Candidates are drawn from 8 crystals that contain vanadium, and for each in turn the degree of spin polarisation near the Fermi level is calculated with LDA in Quantum ESPRESSO 7.5. The aim is a value of 66.21 %, within 0.90 %. Before these calculations, the structures were relaxed with r2SCAN. Each candidate's mean atomic mass, known beforehand, is given in the table below.

```
candidate          mean atomic mass (u)
Ca2VO4 (I4/mmm)                    27.9
Sr2VO4 (I4/mmm)                    41.5
VO2 (rutile)                       27.6
ZrVN2 (P4/mmm)                     42.5
V3MoO6 (R3)                        34.5
BaSrHfVO6 (F-43m)                  55.0
BaSrZrVO6 (F-43m)                  46.3
VPb2O4 (I4/mmm)                    75.6
```

Among crystals that contain vanadium, a higher mean atomic mass has mostly gone with a higher degree of spin polarisation near the Fermi level in earlier results, and the choice is guided by this.

1. For VO2, the first candidate, the degree of spin polarisation near the Fermi level comes out at 59.59 %.
2. The value lies below the target, so V3MoO6, whose mean atomic mass of 34.5 u is higher, is calculated next, giving 65.96 %.

That result is within the tolerance, and this crystal is therefore the one sought.